Runs with PBEsol in VASP are used to find the strain along [001] under uniaxial stress at which Si2GeN4 (Cc) reaches a density of 4.35 g/cm³. A deviation of up to 0.01 g/cm³ is accepted. We can run at -3, -2, -1 and 0 %. No other settings are possible.

A run at 0 % comes first. It gives 4.32 g/cm³.

The value so far is too low. We know that stretching a crystal usually lowers its density. This points to -1 % as the next setting. It gives 4.35 g/cm³. The result lies within the tolerance. No further runs are needed.